**Finding the biaxial strain in the (010) plane that gives HfSi2SnO8 (P2) a target band gap**

We want the biaxial strain in the (010) plane at which HfSi2SnO8 (P2) has a band gap of 4.27 eV, give or take 0.01 eV. The runs below use r2SCAN in VASP. The choice is limited to -1, 0, +1 and +2 %, so any answer has to be one of those.

I started at 0 %, which gives 4.33 eV. Too high, but a single run doesn't show the trend. A second run at +1 % gives 4.27 eV. That is within the tolerance, so the search stops here.